This entry seeks a crystal with a maximum zone-centre phonon frequency without LO shift of 350.93 cm⁻¹, within 20.00 cm⁻¹, among 9 crystals of space group Cmmm. Each candidate is calculated in turn with rev-vdW-DF2, using CP2K. For each candidate, the volume per atom has already been calculated. The values are as follows.

```
candidate,volume per atom (Å³)
K2Ca2BrCl5,31.54
SnSiO4,10.18
TaW3,16.34
AlMo,15.33
Rb2Ca2BrCl5,31.70
NbAl,16.87
AlW,15.33
HfSnO4,12.59
CaBrCl,30.65
```

Among crystals of space group Cmmm, a larger volume per atom has mostly gone with a lower maximum zone-centre phonon frequency without LO shift in earlier results, and the choice is guided by this.

The first candidate is K2Ca2BrCl5, with a maximum zone-centre phonon frequency without LO shift of 286.83 cm⁻¹. The value lies below the target, so CaBrCl, whose volume per atom of 30.65 Å³ is smaller, is calculated next, giving 236.23 cm⁻¹. The value for CaBrCl departs from the target rather than approaching it, so the volume per atom is only a partial guide. With the result below the target, NbAl follows, having a volume per atom of 16.87 Å³, which is smaller. Its result is 311.93 cm⁻¹. With the result below the target, AlMo follows, having a volume per atom of 15.33 Å³, which is smaller. Its result is 353.60 cm⁻¹. That result is within the tolerance, and this crystal is therefore the one sought.